## Adjusting the share of Lu replaced by Y to set the volume per atom of LuZrHf2 (P-6m2)

The question here is at which share of Lu replaced by Y the volume per atom of LuZrHf2 (P-6m2) reaches 23.529 Å³, within 0.030 Å³. We answer it with PBEsol calculations in VASP. Only the settings 0, 25, 50, 75 and 100 % can be computed, and the search is restricted to these values.

We start at 25 % and obtain 23.035 Å³. The value is below the target. With only one point we cannot tell the direction, so we try 50 % next and get 23.200 Å³. The last two points, joined by a straight line, suggest about 100 %. We take the nearest available setting, 100 %, which gives 23.518 Å³. That is close enough to the target of 23.529 Å³, and the search stops after three runs.